At which biaxial strain in the (111) plane does Sr2CrReO6 (Fm-3m) reach a density of 6.679 g/cm³, within 0.020 g/cm³? We answer this with CHGNet 0.3.0 calculations in the chgnet package. The available settings are -3, -1.5, 0, +1.5 and +3 %, and runs are limited to these.

The first run, at -1.5 %, gives 6.912 g/cm³.

The value so far is too high. Since stretching a crystal usually lowers its density, the next run uses 0 %, which gives 6.808 g/cm³.

Drawing a straight line through the last two points puts the target near +1.9 %. We run the closest available setting, +1.5 %, and get 6.686 g/cm³.

The target of 6.679 g/cm³ is thus met within the tolerance after three runs.